### Screening films that contain bromine for a target electron affinity

This search covers 14 films that contain bromine. It seeks an electron affinity of 5.05 eV (tolerance 0.10 eV) and calculates it with r2SCAN in GPAW 26.7.0 for one candidate at a time. For each candidate, the band gap from earlier calculations is as follows.

| candidate | crystal structure | film | band gap (eV) |
|---|---|---|---|
| Si2Ge2Br(0001) | – | 13 Å, H-capped, Br at the surface | 0.68 |
| H4BrN(110) | P-43m | 11.2 Å | 4.39 |
| Mg4PBr5(10-10) | P-62m | 13.6 Å | 2.93 |
| BaBr2(001) | Pnma | 19.7 Å | 4.90 |
| RbKIBr(110) | P4/mmm | 6.9 Å | 4.82 |
| Cs2SnBr6(111) | Fm-3m | 6.2 Å | 2.26 |
| Na3BrCl2(110) | I4/mmm | 11.4 Å | 5.53 |
| Cs2MgCdBr6(10-10) | P-3m1 | 19.7 Å | 4.00 |
| Ca2BrN(11-20) | R-3m | 7.3 Å | 1.53 |
| RbBr(110) | rock salt | 9.9 Å | 4.48 |
| PbHBrO(100) | Pnma | 3.6 Å | 3.06 |
| Cs3BrCl2(11-20) | P-3m1 | 9.9 Å | 4.63 |
| AgBr(110) | rock salt | 14.0 Å | 1.26 |
| Cs2PtBr6(110) | Fm-3m | 15.6 Å | 1.56 |

Earlier results show a pattern for films that contain bromine. Those with a larger band gap mostly have a smaller electron affinity, which guides the next pick.

For RbBr(110), the first candidate, the result is 1.24 eV. Too low, so next is Si2Ge2Br(0001), with its smaller band gap (0.68 eV). It comes out at 4.96 eV. The result for Si2Ge2Br(0001), 4.96 eV, is within tolerance. In all, two runs.